# Finding a crystal with a set density among crystals of three elements

There are 10 candidates, all crystals of three elements. The goal is a density of 5.7 g/cm³, with a tolerance of 0.4 g/cm³. Calculations use SevenNet-l3i5 in SevenNet 0.13.0, one crystal at a time. Each candidate's mean atomic mass is listed below. No calculation is needed for it.

```
candidate	structure	mean atomic mass (u)
YPdBi	half-Heusler	134.8
HfWN2	P4/mmm	97.6
Fe3NiAs4	Pm	65.7
BaMoS3	P6_3/mmc	65.9
GePbO2	Cmc2_1	78.0
Na2GeO3	Cmc2_1	27.8
Zr4TiO10	R-3m	38.2
HfTi2N3	P2_1/m	52.7
Ti3SiC4	P-43m	27.5
HfWC	P3m1	124.8
```

Among crystals of three elements, a higher mean atomic mass mostly goes with a higher density. Earlier results show this. The choice of candidate follows it.

Candidate one is Fe3NiAs4. Result: 8.1 g/cm³. Too high. Zr4TiO10, with a lower mean atomic mass of 38.2 u, comes next. It yields 5.8 g/cm³. The result matches 5.7 g/cm³. This crystal is the answer.